Among 11 crystals that contain gallium, the aim is a mean nearest-neighbour distance of 2.471 Å within 0.020 Å. Candidates are calculated one after another with SevenNet-0 in SevenNet.

The following table lists the known mean atomic mass of every candidate.

| candidate | mean atomic mass (u) |
|---|---|
| YGaO3 (R-3c) | 41.3 |
| Ga3SbAsP (Imm2) | 72.8 |
| GaIn3H12 (R-3m) | 26.6 |
| AlGaO3 (R3m) | 28.9 |
| Mn6GaSnC2 (P4/mmm) | 54.2 |
| Zn2Ga2CdO6 (R3m) | 43.5 |
| AlGa2BN4 (Pm) | 29.2 |
| Al2Ga4Sb3P3 (P-4m2) | 65.9 |
| AlGaInN3 (P3m1) | 42.3 |
| Ga2Cu (CdI2 type) | 67.7 |
| NbV5Ga2 (P-4m2) | 60.9 |

For crystals that contain gallium, earlier results point to a trend: a higher mean atomic mass mostly comes with a larger mean nearest-neighbour distance. The choice of candidates follows it. The first candidate is AlGaInN3, with a mean nearest-neighbour distance of 1.965 Å. With the value below the target, Ga3SbAsP is tried next for its higher mean atomic mass of 72.8 u. The result is 2.474 Å. The target of 2.471 Å is met within the tolerance by this crystal, and no further candidates are needed.